At which share of O replaced by S does the density of Li4GeO4 (Cmcm) reach 2.92 g/cm³, within 0.04 g/cm³? We answer this with PBE calculations in VASP. Runs can be performed at 0, 12.5, 50, 75 and 100 %, but not at any intermediate setting.

At 75 %, the first result is 2.38 g/cm³. That is below the target. A second run, at 100 %, gives 2.22 g/cm³ and shows the direction. The result went the wrong way, so the next run is at 12.5 %. It gives 2.91 g/cm³. The result falls within the tolerance, and no further runs are needed.